Using BLYP in SIESTA, we searched for the biaxial strain in the (0001) plane at which the volume per atom of AlB2PN2 (P3m1) equalled 9.94 Å³ within 0.03 Å³. Only -3, -2, -1 and 0 % were open to calculation, so the answer had to be chosen from among these values.

A first run was made at 0 %. It gave 10.12 Å³.

At this stage the value was too high. It is known that stretching a crystal usually gives it more volume. The search therefore continued with -1 %, and the result was 9.94 Å³.

The result was close enough to 9.94 Å³, within the tolerance, and the search stopped here.